Target formation energy in crystals of space group F222 that contain oxygen

The question is which of 10 crystals of space group F222 that contain oxygen reaches a formation energy of −1.568 eV/atom, with a tolerance of 0.070 eV/atom. Candidates are calculated individually with PBE in VASP 6.6.1. The volume per atom of each candidate is known from earlier calculations and is listed below.

| candidate | volume per atom (Å³) |
|---|---|
| SiCO4 | 10.739 |
| SnSiO4 | 17.787 |
| VAlCu4O6 | 10.008 |
| TiSiO4 | 16.959 |
| ZrSiO4 | 19.255 |
| VAlAg4O6 | 12.450 |
| Na4VAlO6 | 10.605 |
| SiGeO4 | 15.348 |
| HfSiO4 | 18.933 |
| Na4SeSO8 | 13.932 |

The candidates are crystals of space group F222 that contain oxygen. For such crystals of space group F222 that contain oxygen, earlier results link a larger volume per atom with a lower formation energy in most cases. The choice relies on this link. The search starts with ZrSiO4, which gives −3.003 eV/atom. Below target. Next is VAlAg4O6, chosen for its smaller volume per atom (12.450 Å³), with the result −1.168 eV/atom. Joining the two most recent results by a straight line indicates a volume per atom of about 13.933 Å³. Among those left, Na4SeSO8 (13.932 Å³) lies nearest and gives −1.593 eV/atom. This is within the tolerance. The search ends after three runs with this crystal.